Target: a surface energy of 0.345 J/m², within 0.060 J/m², for one of 11 films with (11-20) faces. Calculations are done one at a time with SevenNet-l3i5 in SevenNet.

From previous calculations, the mean nearest-neighbour distance of each candidate is listed below.

```json
[
  {"candidate": "GaInSbP(11-20)", "crystal structure": "P3m1", "film": "6.4 Å", "mean nearest-neighbour distance (Å)": 2.52},
  {"candidate": "Ga2CO(11-20)", "crystal structure": "P3m1", "film": "5.0 Å", "mean nearest-neighbour distance (Å)": 1.93},
  {"candidate": "Mg2SeS(11-20)", "crystal structure": "P3m1", "film": "6.2 Å", "mean nearest-neighbour distance (Å)": 2.45},
  {"candidate": "MgZn3O4(11-20)", "crystal structure": "R3m", "film": "4.8 Å", "mean nearest-neighbour distance (Å)": 1.91},
  {"candidate": "Ti3NbAl2C2(11-20)", "crystal structure": "P3m1", "film": "7.7 Å", "mean nearest-neighbour distance (Å)": 2.24},
  {"candidate": "CdSe(11-20)", "crystal structure": "wurtzite", "film": "6.4 Å", "mean nearest-neighbour distance (Å)": 2.63},
  {"candidate": "TiSiC2(11-20)", "crystal structure": "P3m1", "film": "6.5 Å", "mean nearest-neighbour distance (Å)": 1.87},
  {"candidate": "Al5AsP4(11-20)", "crystal structure": "R3m", "film": "7.9 Å", "mean nearest-neighbour distance (Å)": 2.36},
  {"candidate": "ScGaO3(11-20)", "crystal structure": "R-3", "film": "10.4 Å", "mean nearest-neighbour distance (Å)": 1.97},
  {"candidate": "Mg3Te2S(11-20)", "crystal structure": "P3m1", "film": "8.7 Å", "mean nearest-neighbour distance (Å)": 2.59},
  {"candidate": "La2CCl(11-20)", "crystal structure": "R-3m", "film": "7.6 Å", "mean nearest-neighbour distance (Å)": 2.55}
]
```

Earlier results for films with (11-20) faces show that those with a larger mean nearest-neighbour distance mostly have a lower surface energy. This guides the choice. Run 1 is Ga2CO(11-20). Result: 1.093 J/m². The result is above target. Next comes Ti3NbAl2C2(11-20), whose mean nearest-neighbour distance is larger at 2.24 Å, and it gives 2.204 J/m². Contrary to the guide, Ti3NbAl2C2(11-20) gives a result further from the target. The search goes on with the mean nearest-neighbour distance as a rough pointer only. To bring the value down, CdSe(11-20) is chosen (mean nearest-neighbour distance 2.63 Å, larger). Result: 0.261 J/m². Linear estimate: target at a mean nearest-neighbour distance near 2.61 Å. Of the remaining candidates, Mg3Te2S(11-20) at 2.59 Å comes closest. Result: 0.269 J/m². The result lies below the target. The next candidate therefore has a smaller mean nearest-neighbour distance: La2CCl(11-20), at 2.55 Å, which gives 0.374 J/m². It meets the target of 0.345 J/m². This is the crystal sought.